Crystals of space group Pm-3m screened by density

This experiment searches 13 crystals of space group Pm-3m for a density of 10.77 g/cm³, with a tolerance of 0.20 g/cm³. The density of each candidate is obtained separately with PBEsol+D3(BJ) in GPAW.

Already available for all candidates is the mean atomic mass, tabulated below.

\begin{tabular}{lr}
\hline
candidate & mean atomic mass (u) \\
\hline
Ga4C & 58 \\
Ag3IO & 93 \\
Sb & 122 \\
Cu3IO & 67 \\
Sr4TeS3 & 72 \\
Sr4Te3S & 96 \\
Ca3BiN & 69 \\
Sn & 119 \\
LaB6 & 29 \\
Se & 79 \\
Bi & 209 \\
S & 32 \\
Na3ClO & 24 \\
\hline
\end{tabular}

Earlier results for crystals of space group Pm-3m show that those with a higher mean atomic mass mostly have a higher density. This guides the choice of candidates.

Candidate 1: Sr4TeS3. Result: 4.23 g/cm³. Too low. Moving to a higher mean atomic mass, the search takes Bi, whose mean atomic mass is 209 u, and obtains 10.83 g/cm³. This crystal meets the target of 10.77 g/cm³, which concludes the search after two runs.